Exercise: search 13 crystals of space group P4/mmm for a volume per atom of 29.033 Å³. The tolerance is 0.700 Å³. We calculate one candidate at a time with SevenNet-l3i5 in SevenNet 0.13.0. Each candidate's mean atomic mass is given below. These values are known before the search begins.

```
candidate   mean atomic mass (u)
Zr3GeO8                    39.52
Ti4Co5Pt                   68.12
CsFeBr4                    84.73
SrSiB12                    17.53
Ba2MnCdO4                  63.25
KLaNb2Se6                  83.76
La6ZnGeC2                  99.55
NaLaTa2O6                  61.98
HfVNi2                     86.70
Sn2TeS                     99.27
TiCuRu2                    78.39
Ti2Al8NiCu                 36.15
Sr6GaBiO2                  83.64
```

Earlier results give us a guide for crystals of space group P4/mmm. The mean atomic mass and the volume per atom mostly rise together in them. So a higher mean atomic mass points to a larger volume per atom.

First we take Zr3GeO8. Its volume per atom is 10.928 Å³. This is too low. So we choose a crystal with a higher mean atomic mass: Sn2TeS, with 99.27 u. It gives 28.821 Å³. The tolerance is met. We have found the crystal after two runs.